**The net spin moment per atom of crystals that contain rhenium and the search for a prescribed value**

Among 14 crystals that contain rhenium, a crystal is sought whose net spin moment per atom is 0.66 μB, to within 0.03 μB. For this purpose the net spin moment per atom is calculated candidate by candidate with PBEsol using GPAW.

Values of the volume per atom are available from earlier calculations for all candidates and are summarised in the following table.

```
candidate            volume per atom (Å³)
SrReTeO6 (P312)                      14.6
GaCo2Re (Heusler)                    12.3
Mn2ReSnC (P4/mmm)                    12.4
Cs2ReCl6 (Fm-3m)                     29.4
Mn3Cd2Re3Ge4 (Cmmm)                  16.8
Co2ReSi (Heusler)                    11.8
Ru2ReSi (Heusler)                    13.5
MnCd2Re5Ge4 (Cmmm)                   17.4
Pt2Re2SnSb (R3m)                     19.2
Fe3ReN (Pm-3m)                       10.5
AlFeRe2 (Pmmm)                       13.4
FeNi5PdRe (P4/mmm)                   11.6
Fe2ReSi (Heusler)                    11.7
ReWPb2O6 (Fm-3m)                     12.5
```

The selection makes use of the observation, from earlier results for crystals that contain rhenium, that a larger volume per atom is mostly accompanied by a smaller net spin moment per atom.

The calculation is first performed for Fe3ReN, yielding a net spin moment per atom of 0.90 μB.

A crystal with a larger volume per atom is needed because the last value is too high. The choice falls on SrReTeO6 (volume per atom 14.6 Å³), which gives 0.11 μB.

A linear estimate from the last two results puts the target at a volume per atom of about 11.7 Å³. The closest remaining candidate is Fe2ReSi (11.7 Å³), for which 0.65 μB is obtained.

The result lies within the tolerance of the target, so this is the crystal that was looked for, and the search is concluded after three runs.